# The density of K2SrH2Br2 (P4/mmm) as a function of pressure

The aim was to find the pressure at which K2SrH2Br2 (P4/mmm) has a density of 3.0 g/cm³, to within 0.1 g/cm³, using r2SCAN+D3(BJ) calculations in GPAW 26.7.0. The available runs are restricted to 0, 2, 4 and 8 GPa, and intermediate settings were not computed.

Starting at 0 GPa, we obtain 2.5 g/cm³.
So far the result is too low. Because pressure raises the density, the search continued with 4 GPa and obtained 3.0 g/cm³.
That is close enough to the target, 3.0 g/cm³, and the search stops here after two runs.